# The strain along [010] under uniaxial stress at which Li2TaNbO6 (C2) has the wanted volume per atom

I looked for the strain along [010] under uniaxial stress at which the volume per atom of Li2TaNbO6 (C2) hits 12.479 Å³ (tolerance 0.008 Å³), using PBE in VASP. Runs are only available at -0.5, 0, +0.5 and +1 %.

At 0 % the result is 12.539 Å³. Since stretching a crystal usually gives it more volume and the value so far is too high, -0.5 % is the next setting to try. It gives 12.484 Å³. That is within the tolerance, so the search stops here.